At which pressure does the lattice parameter a of Ga2SbAs (R3m) reach 4.103 Å, within 0.007 Å? This is answered with PET-OMat-S calculations in UPET. The accessible settings are limited to 0, 1.5, 3, 4.5 and 6 GPa, and no intermediate values can be run.

Starting at 0 GPa, the result is 4.240 Å. So far the result is too high, and pressure usually shortens the lattice parameters. This points to 1.5 GPa as the next setting, which yields 4.201 Å. The last step went the right way but not far enough, so the next run is at 4.5 GPa, further on. It gives 4.134 Å. A straight line through the last two runs reaches the target at about 5.9 GPa. The nearest available setting is 6 GPa, which gives 4.105 Å. This is within the tolerance of the target, and the search ends.